Search among crystals that contain phosphorus for a set effective electron mass

Goal: among 13 crystals that contain phosphorus, find one with an effective electron mass of 0.882 mₑ (tolerance 0.010 mₑ). Each candidate is calculated separately in CP2K 2026.2 at the optB88-vdW level. Structures used here were first relaxed at the PBEsol level. The table below gives the band gap of the candidates as found in earlier calculations.

```
candidate,structure,band gap (eV)
AlP,wurtzite,2.1
Li3P,P6/mmm,1.1
Al3PN2,Cmc2_1,2.6
Li9PN2,R-3m,1.2
AlGa4As3P2,R3m,0.8
GaBP2,R3m,0.5
As2PN5,Cm,1.9
B3PN2,I-4m2,1.5
Al6P5N,P31m,1.7
Ga5As4P,R3m,0.5
P3N5,Imm2,2.8
Al3AsP2,P3m1,1.5
Li9P2N,R-3m,1.2
```

Guide for the choice: in earlier results for crystals that contain phosphorus, band gap and effective electron mass mostly rise together.

Beginning with Li3P gives 0.364 mₑ. The result lies below the target. The next candidate therefore has a larger band gap: Al3PN2, at 2.6 eV, which gives 0.387 mₑ. To bring the value up, P3N5 is chosen (band gap 2.8 eV, larger). Result: 0.879 mₑ. This crystal fits the target, and the search ends after three runs.